**Finding a crystal with a set formation energy among crystals of space group Pmmn**

The task was to find, among 10 crystals of space group Pmmn, one whose formation energy was −1.525 eV/atom within 0.060 eV/atom. Candidates were calculated one at a time with PBE+U in VASP.

For guidance, the mean atomic mass was already available for every candidate, as listed.

```
candidate,mean atomic mass (u)
NaLi4CrO4,17
CsNa2FeO3,40
SrVCr2O7,32
Na2LiCr4O8,26
SrV2CrO7,32
MnAu2O3,83
Na3Cr4O8,27
MnHg2O3,84
CaV2NiO7,28
K2VF7,26
```

The choice was guided by earlier results for crystals of space group Pmmn: a higher mean atomic mass mostly went with a higher formation energy.

The search began with K2VF7, at −2.975 eV/atom.

Since the result was too low, we chose MnHg2O3, with a higher mean atomic mass of 84 u. It gave −1.019 eV/atom.

This was too high, so the next candidate had a lower mean atomic mass: MnAu2O3, at 83 u. It gave −0.766 eV/atom.

The result for MnAu2O3 moved away from the target, against the rule of thumb, so the mean atomic mass was not all that counted. The search went on. To bring the value down, we picked CsNa2FeO3, with a lower mean atomic mass of 40 u, and obtained −1.531 eV/atom.

That matched the target of −1.525 eV/atom, so the search stopped after four runs.